# The biaxial strain in the (100) plane needed for a set density of TiNi3Ru3W (Pmm2)

Goal: the biaxial strain in the (100) plane at which TiNi3Ru3W (Pmm2) has a density of 11.55 g/cm³, within 0.03 g/cm³. Calculations with PBEsol in CP2K. Choice of setting is restricted to 0, +1.5, +3 and +4.5 %.

Beginning at +4.5 %: 11.28 g/cm³. Stretching a crystal usually lowers its density. With the value too low, this points to +3 %, which gives 11.37 g/cm³. A straight line through the last two runs reaches the target near 0.0 %. The nearest available setting is 0 %, which gives 11.60 g/cm³. Between 0 % and +3 % the target is crossed. Next +1.5 %, giving 11.47 g/cm³. The search ends with no setting in tolerance. The results for the neighbouring settings 0 % and +1.5 % bracket the target of 11.55 g/cm³. 0 % comes closest, at 11.60 g/cm³. Interpolating linearly between them gives about +0.6 %.